## Biaxial strain in the (0001) plane needed for the target density of NaAgBrCl (R3m)

At which biaxial strain in the (0001) plane does the density of NaAgBrCl (R3m) come to 4.24 g/cm³, within 0.01 g/cm³? We answer this with PBE+D3 calculations in SIESTA 5.4.2. The available settings are limited to 0, +1, +2 and +3 %.

Starting at 0 % gives 4.30 g/cm³. So far the result is too high, and stretching a crystal usually lowers its density. The search therefore moves to +1 %, giving 4.27 g/cm³. By a straight line through the last two points, the target lies near +2.0 %. At +2 %, the closest available, the result is 4.24 g/cm³. This is close enough to the target, and the search ends after three runs.